Which of the crystals that contain gallium has the wanted bulk modulus

You want to know which of 12 crystals that contain gallium comes to a bulk modulus of 146.1 GPa, give or take 5.0 GPa. I work through them one at a time with PET-MAD-S 1.6+D3(BJ) in UPET. We already have the volume per atom for every candidate from earlier calculations. They are:

```
candidate      structure  volume per atom (Å³)
Al2Ga2SbAs3         Amm2                 24.03
GaInTeSe            P3m1                 29.77
AlGa2As3           I-4m2                 22.50
GaSb         zinc blende                 28.41
GaIn3Se4              Pm                 27.94
Sc2Al2GaN5          R-3m                  9.54
Sc4GaN5              R3m                 13.66
Ga2In3Sb5             Cm                 31.92
GaInSe2           P6_3mc                 26.87
Ga12Te9SeS2         P31m                 28.23
GaBN2              P-6m2                 12.77
Ga2HgS4             Ama2                 22.49
```

Among crystals that contain gallium, a larger volume per atom mostly goes with a lower bulk modulus, according to earlier results. That guides which candidate I try.

The first candidate is Ga2In3Sb5, with a bulk modulus of 45.8 GPa. That is too low, so I take a crystal with a smaller volume per atom next: Ga2HgS4, whose volume per atom is 22.49 Å³. It gives 44.7 GPa. Against the rule of thumb, Ga2HgS4 takes me further from the target. Clearly more than the volume per atom matters. Since the result lies below the target, I pick Sc2Al2GaN5, whose volume per atom is smaller at 9.54 Å³. It gives 238.7 GPa. Going by a straight line through the last two results, the target lies near a volume per atom of 15.72 Å³. The closest remaining candidate is Sc4GaN5, at 13.66 Å³, which gives 147.4 GPa. It falls within the tolerance, so this crystal is the one, found after four runs.